Among 12 crystals of space group C2/m, we look for one with a maximum zone-centre phonon frequency without LO shift of 426 cm⁻¹, within 20 cm⁻¹. The maximum zone-centre phonon frequency without LO shift is calculated with PET-OMAD-S in UPET for one candidate after another. The following table gives the mean atomic mass of all candidates, known before the search begins.

```
candidate   mean atomic mass (u)
Ca6InAu                     69.0
NbAs2                       80.9
Ti6C5N                      30.1
ZrTi5N6                     34.6
NbMoSi4                     50.2
Hf2Nb5N7                    65.7
Y6GaInN8                    51.9
Ta2Nb2V3N7                  57.0
VWSi4                       57.9
HfTiMo2C4                   58.3
CaMgC2N4                    18.1
Ti2W3                      129.5
```

Among crystals of space group C2/m, a higher mean atomic mass has mostly gone together with a lower maximum zone-centre phonon frequency without LO shift in earlier results, and this guides our choice.

Starting with Ti2W3, we obtain 263 cm⁻¹. The value lies below the target. Moving to a lower mean atomic mass, we calculate Ca6InAu, whose mean atomic mass is 69.0 u, and get 191 cm⁻¹. Contrary to the rule of thumb, Ca6InAu took us further from the target. The mean atomic mass is evidently not the only factor, so we carry on. Since we are below the target, we choose a crystal with a lower mean atomic mass. VWSi4, at 57.9 u, gives 424 cm⁻¹. This value is within the tolerance, so this crystal is the one we wanted.